Using HSE06@PBE in GPAW, runs on CaMg2As2 (P-3m1) are made at several values of biaxial strain in the (0001) plane until the minimum direct gap comes to 2.29 eV, within 0.02 eV. All calculations start from geometries relaxed with PBEsol. Calculations could be carried out only at the following settings: -0.75, 0, +0.75 and +1.5 %.

A first calculation was made at 0 %. It gave 2.41 eV.

As the value is too high and the direction is not yet known, a second point was calculated at +1.5 %. The result was 2.18 eV.

A linear estimate from the last two results places the target near +0.78 %. The run at +0.75 %, the closest setting available, gave 2.29 eV.

The target is thus met within the tolerance, and the search concludes.

All runs mentioned so far are summarised below, in the order they were made.

```
strain (%)  minimum direct gap (eV)
0                              2.41
1.5                            2.18
0.75                           2.29
```